We look for a density of states near the Fermi level of 1.54 states/eV per atom, within 0.02 states/eV per atom, among 10 crystals of space group Pm-3. One crystal is calculated at a time. The method is PBE, and the program is VASP 6.6.1. The structures used here come from an earlier relaxation with PBEsol.

Each candidate has a known mean atomic mass. These values are listed here.

| candidate | mean atomic mass (u) |
|---|---|
| Ti6AuIr | 84.55 |
| Zr6ZnPt | 100.98 |
| V6AlGe | 50.66 |
| V6SiGe | 50.80 |
| V6GaGe | 56.00 |
| AlPtMo6 | 99.72 |
| Zr6ZnNi | 83.93 |
| Zr6ZnCo | 83.96 |
| Zr6ZnPd | 89.89 |
| Zr6ZnCu | 84.53 |

The choice of candidate relies on earlier results for crystals of space group Pm-3. In those results, the density of states near the Fermi level is mostly lower where the mean atomic mass is higher.

1. Candidate one is Zr6ZnPd. Its calculated density of states near the Fermi level is 1.30 states/eV per atom.
2. The value falls short of the target. The search moves to a lower mean atomic mass. Zr6ZnNi has 83.93 u and gives 1.29 states/eV per atom.
3. Zr6ZnNi did not follow the tendency. Its result is further from the target. The mean atomic mass is not the whole story, and the search goes on. With the result too low, the search moved to a lower mean atomic mass: V6GaGe (56.00 u), which gave 1.55 states/eV per atom.

The search is complete after three runs. This crystal meets the target.